Search for the biaxial strain in the (001) plane that gives ZrTiO4 (Cmmm) the wanted density

Here the question is at what biaxial strain in the (001) plane the density of ZrTiO4 (Cmmm) comes to 4.775 g/cm³ within 0.005 g/cm³, and it is answered by rigid-ion Morse calculations run in LAMMPS 22 Jul 2025. Only the settings -0.5, 0, +0.5 and +1 % were accessible in the calculations.

The first run, at 0 %, gives 4.840 g/cm³. Because stretching a crystal usually lowers its density, a result that is too high points to +0.5 % as the next setting. That run gives 4.808 g/cm³. The linear estimate based on the last two runs is about +1.02 %. Running at the nearest available setting, +1 %, yields 4.775 g/cm³. This lies within the tolerance, so the search ends here.

The table below collects every run from the preceding text, in the order of execution.

```
strain (%)  density (g/cm³)
0                     4.840
0.5                   4.808
1                     4.775
```